Matching a set effective electron mass within a group of crystals of four elements

An effective electron mass of 0.173 mₑ, within 0.020 mₑ, is sought among 12 crystals of four elements. Candidates are calculated one after another with PBEsol in SIESTA. For each candidate, the band gap was calculated earlier. These values appear below.

| candidate | band gap (eV) |
|---|---|
| BaCaTi2O6 (P4/mmm) | 1.79 |
| ScAlGa2N4 (Pm) | 2.77 |
| Cs2MgZnF6 (Fm-3m) | 5.50 |
| Sr2SiCN4 (C2/m) | 1.43 |
| K2Cu2TeSe (P4mm) | 0.56 |
| SrLi2Nb2O7 (Cmcm) | 1.69 |
| AlTlAsP (Cc) | 0.51 |
| Hf2SiSnO8 (I-4m2) | 3.48 |
| HfSi2GeO8 (I-4) | 2.32 |
| AlInCu2Se4 (I-4) | 0.41 |
| ScAlIn2O6 (R3) | 2.55 |
| LuAl2GaO6 (R3) | 4.01 |

For crystals of four elements, earlier results link a larger band gap with a larger effective electron mass in most cases. The choice of the next candidate followed this rule. The search starts with Sr2SiCN4. The result is 0.576 mₑ. The result is above the target. So the next candidate has a smaller band gap: AlInCu2Se4, at 0.41 eV. It gives 0.060 mₑ. By a linear estimate, the target lies at a band gap of about 0.63 eV. The nearest candidate left is K2Cu2TeSe (0.56 eV). It gives 0.121 mₑ. Of the values computed in three runs, the one for K2Cu2TeSe (0.121 mₑ) came closest. By those results and the search rule, the wanted crystal should have a band gap between 0.56 eV and 1.43 eV. No untried candidate falls there, so the search ends without a result.